Screening of crystals of space group P2_1/c that contain oxygen for a given band gap

This report covers a search among 11 crystals of space group P2_1/c that contain oxygen for a band gap of 4.95 eV within 0.10 eV. Each candidate is calculated separately with mBJ in VASP. The geometries were taken from a previous relaxation with r2SCAN. The table below gives the mean atomic mass of every candidate, known in advance.

| candidate | mean atomic mass (u) |
|---|---|
| SiGeO4 | 27.5 |
| HfO2 | 70.2 |
| MgSiO3 | 20.1 |
| CaCdC2O6 | 27.3 |
| GeTe2O6 | 47.1 |
| GeSe2O6 | 36.3 |
| Na2Zn2O3 | 32.1 |
| ZrHfO4 | 55.6 |
| YNbO4 | 41.0 |
| K6Si2O7 | 26.9 |
| ZrO2 | 41.1 |

In earlier results for crystals of space group P2_1/c that contain oxygen, mean atomic masses and band gaps mostly moved in opposite directions: a higher mean atomic mass, a smaller band gap. This trend guides the selection here.

First candidate: YNbO4. Calculated band gap: 2.94 eV. The value falls short of the target. Next is MgSiO3, which has a lower mean atomic mass (20.1 u). Result: 7.04 eV. By a linear estimate the target corresponds to a mean atomic mass of about 30.8 u. The nearest remaining candidate, Na2Zn2O3 (32.1 u), gives 3.21 eV. Linear estimate from the last two points: mean atomic mass about 26.6 u. The closest remaining candidate is K6Si2O7, at 26.9 u, which yields 6.78 eV. The last two results, joined by a straight line, point to a mean atomic mass of roughly 29.6 u. Next: SiGeO4 (27.5 u), result 4.89 eV. The value agrees with 4.95 eV within tolerance, which identifies this crystal as the one being searched for.